# Selection by volume per atom within crystals with the half-Heusler structure

This section reports on a search among 9 crystals with the half-Heusler structure for one with a volume per atom of 15.47 Å³, with a tolerance of 0.10 Å³. Each candidate is calculated in turn with PET-OMAD-S+D3(BJ) in UPET.

The search can draw on the mean atomic mass, which is known for each candidate and listed below.

```
candidate  mean atomic mass (u)
LiZnP                      34.4
LiZnAs                     49.1
LaOF                       58.0
SrHF                       35.9
HfRhAs                    118.8
TiPtGe                    105.2
ZrRhAs                     89.7
LiZnN                      28.8
TiRhAs                     75.2
```

Among crystals with the half-Heusler structure, earlier results indicate that a higher mean atomic mass mostly goes with a larger volume per atom. The selection of candidates is guided accordingly. The search started from ZrRhAs, for which the calculated volume per atom is 17.81 Å³. As the value is too high, the search moved to a lower mean atomic mass, taking LaOF (58.0 u). The outcome was 15.79 Å³. A linear estimate from the last two results suggests a mean atomic mass of roughly 53.0 u. The closest remaining candidate is LiZnAs, with 49.1 u, whose calculation yielded 16.12 Å³. The result for LiZnAs did not follow the rule of thumb and moved away from the target. The mean atomic mass is therefore not the sole determinant, and the search continues. Since the value exceeds the target, the next candidate was chosen with a lower mean atomic mass. This is SrHF, at 35.9 u, and the result was 15.53 Å³. As this agrees with the target of 15.47 Å³, the crystal in question is the one sought, found after four runs.